**Finding the pressure that gives Ta2Nb3N5 (R-3m) a chosen mean nearest-neighbour distance**

In this search, the setting that changes is the pressure, and the goal is a mean nearest-neighbour distance of 2.1653 Å for Ta2Nb3N5 (R-3m), within 0.0020 Å. All runs use PBEsol in CP2K. It helps to keep in mind that the calculations cover just 0, 5, 10 and 20 GPa, and nothing beyond these settings.

The first run, at 0 GPa, gives 2.1747 Å. With the current result too high, physics offers a clear hint: pressure usually brings the atoms closer together. Following that hint, the search moves to 10 GPa, which gives 2.1555 Å.

Following a straight line through the latest two runs leads to roughly 4.9 GPa. At 5 GPa, the closest setting, the value is 2.1648 Å. At 5 GPa the result is 2.1648 Å, which meets the target of 2.1653 Å. The search took three runs.